The lattice parameter c of HfNbCN (R3m) is to be brought to 15.8631 Å, within 0.0004 Å, by choosing the share of Hf replaced by Zr. The calculations use UPET 0.3.1 with PET-MAD-S 1.6. Calculations can be done at 0, 7.69, 14.29 and 25 % and at no other setting.

Starting at 14.29 %, the result is 15.8653 Å. With the value too high and the direction unknown after one run, the next run is at 0 %. It yields 15.8613 Å.

The last two runs, joined by a straight line, point to about 6.4 %. At 7.69 %, the nearest setting available, the result is 15.8634 Å. This agrees with 15.8631 Å to within the tolerance, and the search is complete.